Among 8 crystals that contain tantalum, one with a density of states near the Fermi level of 0.391 states/eV per atom to within 0.050 states/eV per atom is sought. Candidates are calculated one after another, using LDA in GPAW. For each candidate, the mean nearest-neighbour distance from earlier calculations is given in the following table.

```
candidate           mean nearest-neighbour distance (Å)
TiTa (P3m1)                                        2.83
TaB2 (P6/mmm)                                      1.98
SrTaSeO2 (P4/mmm)                                  2.29
Ti2TaRu3 (P4/mmm)                                  2.63
TaSiC2 (P3m1)                                      1.94
TaWCN (Pmm2)                                       2.18
TaAg3 (Cu3Au type)                                 2.86
ZrTaC2 (R-3m)                                      2.24
```

The selection relies on a trend seen in earlier results for crystals that contain tantalum: a larger mean nearest-neighbour distance mostly accompanies a higher density of states near the Fermi level.

The first candidate is TiTa, with a calculated density of states near the Fermi level of 1.421 states/eV per atom. The result is too high. The next candidate therefore has a smaller mean nearest-neighbour distance: TaWCN, at 2.18 Å, which gives 0.090 states/eV per atom. The last two results, taken on a straight line, reach the target at a mean nearest-neighbour distance of approximately 2.33 Å. The candidate closest to this value is SrTaSeO2 (2.29 Å), for which the result is 0.305 states/eV per atom. The result is too low. The next candidate therefore has a larger mean nearest-neighbour distance: Ti2TaRu3, at 2.63 Å, which gives 0.527 states/eV per atom. The mean nearest-neighbour distance of the wanted crystal is expected to lie between 2.29 Å and 2.63 Å, according to the results to date and the rule that guided the search. No untried candidate falls within these bounds, so the search ends here. The closest value, 0.305 states/eV per atom, was obtained for SrTaSeO2.